This section seeks the pressure that brings the density of Sc6InN7 (Immm) to 5.284 g/cm³ within 0.010 g/cm³, using a series of LDA calculations in VASP. The set of settings at which calculations were possible is limited to 0, 3, 6, 9 and 12 GPa.

Calculated at 12 GPa, the value is 5.406 g/cm³. The value obtained so far is too high. Since pressure raises the density, the next run uses 6 GPa, which gives 5.282 g/cm³. The result is therefore within the tolerance, and the search concludes.